This example asks at which share of W replaced by Mo the lattice parameter b of W2Te3Se (single layer) equals 6.215 Å, to within 0.004 Å. We answer it by calculations in MACE with MACE-MPA-0. Calculations are available only at the following settings: 0, 25, 50, 75 and 100 %.

A first run at 75 % yields 6.230 Å.
The result is too high, but one run says nothing about the direction. A second run at 25 % gives 6.206 Å.
If we draw a straight line through the last two results, it meets the target near 44 %. We run at 50 %, the closest setting available, and obtain 6.226 Å.
The search ends without a matching setting. Between 25 % and 50 %, which lie next to each other, the result passes through 6.215 Å, but neither of them comes within the tolerance. Of the two, 25 % is closer, with 6.206 Å. Interpolating linearly, the target would be reached at about 36 %.

The runs described above are set out in the next table, in the same order in which they were carried out.

```
share replaced (%)  b (Å)
75                  6.230
25                  6.206
50                  6.226
```